At what biaxial strain in the (0001) plane does Si5Sn (P3m1) reach an in-plane stress of -3.91 GPa, within 0.40 GPa? Calculations with PET-OMAD-S in UPET can answer that, as follows. Runs can be set up at -2.4, -1.2, +1.2 and +2.4 %, but not at any setting other than these.

The first run, at +1.2 %, gives 1.84 GPa.

Here it helps to recall that more stretching needs more tensile stress. The value is currently too high, so the next run uses -2.4 % and gives -3.88 GPa.

That falls within the tolerance around the target, which ends the search.